Here is the question. Which of these 17 films that contain tellurium has an electron affinity of 4.273 eV, within 0.070 eV? We calculate the electron affinity one candidate at a time, with PBE in GPAW. From earlier calculations, we already know the band gap of each candidate. Here they are.

```
candidate	crystal structure	film	band gap (eV)
Be2Cd2TeS3(11-20)	P3m1	5.9 Å	1.884
CdPbTe2(11-20)	R-3m	9.0 Å	0.737
Zn4CdTe4S(100)	Imm2	6.5 Å	1.810
CuBiTeSe(010)	Pmc2_1	13.1 Å	0.151
LiGaTe2(110)	I-42d	4.5 Å	2.133
PdTeSe(11-20)	P3m1	3.9 Å	0.416
AlAgTeSe(010)	Cc	13.2 Å	1.471
In2Sb2Te5Se(010)	Cm	6.4 Å	0.723
Hg3TeS2(110)	–	7 Å, S at the surface	0.376
Zn2TeSe(11-20)	R3m	8.4 Å	1.674
YCuTeO(11-20)	P3m1	4.0 Å	1.976
Zn3Te2O(10-10)	–	11 Å, O at the surface	0.600
Zn3Te2Se(11-20)	P3m1	6.4 Å	1.768
AgInTe2(100)	P-42_1m	14.7 Å	0.831
SrTe(110)	rock salt	7.1 Å	0.989
Cs2TeCl6(111)	Fm-3m	12.5 Å	2.810
TeO2(010)	P2_12_12_1	10.2 Å	2.909
```

Among films that contain tellurium, earlier results link the two properties. A larger band gap mostly comes with a smaller electron affinity. That guides the next choice.

We calculate Zn4CdTe4S(100) first and get 3.592 eV. Below target. We go to SrTe(110), with its smaller band gap of 0.989 eV, and get 2.817 eV. That is a step back. SrTe(110) moved away from the target, against the trend. So the band gap alone does not decide it. We fell short. So we pick CuBiTeSe(010), which has a smaller band gap of 0.151 eV. The result is 4.491 eV. Fit a line through the two latest results. It suggests a band gap of roughly 0.260 eV. Among the rest, Hg3TeS2(110) is closest with 0.376 eV. That gives 5.206 eV. The result for Hg3TeS2(110) moved away from the target. That goes against the rule of thumb. So the band gap is not all that matters. To lower the result, a crystal with a larger band gap is required, and AgInTe2(100), with 0.831 eV, is selected. It gives 4.229 eV. That result falls inside the tolerance. The search ends here with this crystal, after five runs.